# Determination of the share of Mo replaced by Ta at which Mo (bcc) attains a specified Debye temperature

At which share of Mo replaced by Ta does the Debye temperature of Mo (bcc) come to 407.6 K, to within 10.0 K? This is answered here by PBEsol calculations using VASP 6.6.1. No settings other than 0, 25, 50, 75 and 100 % are available for runs.

The first run, at 100 %, gives 257.9 K.

The first run was made at an extreme of the available settings, and the value obtained was too low. Only the settings on one side therefore remain, and 75 % is taken next. It gives 275.4 K.

The result moved toward the target without reaching it. Continuing to 50 % gives 329.9 K.

From a straight line through the two latest points, the target is expected at about 14 %. A run at 25 %, the nearest possible setting, gives 406.4 K.

Agreement with the target within the tolerance is reached, and the search is closed, four runs having been made.